I searched 11 crystals of four elements for a net spin moment per atom of 1.310 μB within 0.050 μB. The net spin moment per atom of each candidate was computed individually with r2SCAN in the unnamed code. The geometry of each crystal comes from a prior relaxation with PBE.

For each candidate, the density of states near the Fermi level was already available from earlier calculations. These values are as follows.

| candidate | DOS within 0.2 eV of the Fermi level (states/eV per atom) |
|---|---|
| FeCoNiPt (P4mm) | 0.803 |
| MnSnBi2O6 (Cm) | 0.084 |
| SrMgVO4 (I4mm) | 0.286 |
| Fe2Co2Ni3Pt (P4mm) | 0.551 |
| Mn3Pt3SbP2 (P-6) | 0.301 |
| CdCu2GeO4 (P-3m1) | 0.409 |
| Sc2Mn2N3Cl3 (P-6m2) | 0.136 |
| Zr2VCoH6 (Amm2) | 0.295 |
| GdPdRuSi2 (I-4m2) | 0.410 |
| MnGaInO4 (R3m) | 0.062 |
| MnCoNiPd (Pmmm) | 0.521 |

In earlier results for crystals of four elements, those with a higher density of states near the Fermi level mostly had a larger net spin moment per atom. I relied on this when choosing the next candidate.

I began with FeCoNiPt, which gave 1.489 μB.

The value was too high. Fe2Co2Ni3Pt has a lower density of states near the Fermi level (0.551 states/eV per atom) and gave 1.515 μB.

With Fe2Co2Ni3Pt, the value moved away from the target instead of toward it, so the density of states near the Fermi level cannot be the only factor. With the result too high, a lower density of states near the Fermi level was called for, and MnCoNiPd (0.521 states/eV per atom) came next, giving 1.694 μB.

Contrary to the rule, MnCoNiPd took the value further from the target, which shows that the density of states near the Fermi level alone does not decide. To bring the value down, I chose GdPdRuSi2, whose density of states near the Fermi level is lower at 0.410 states/eV per atom. Its result was 1.448 μB.

A straight line through the last two results put the target at a density of states near the Fermi level of about 0.348 states/eV per atom. Of the remaining candidates, Mn3Pt3SbP2 came nearest (0.301 states/eV per atom) and gave 1.297 μB.

That places the crystal within the tolerance, and the search among the candidates ended there.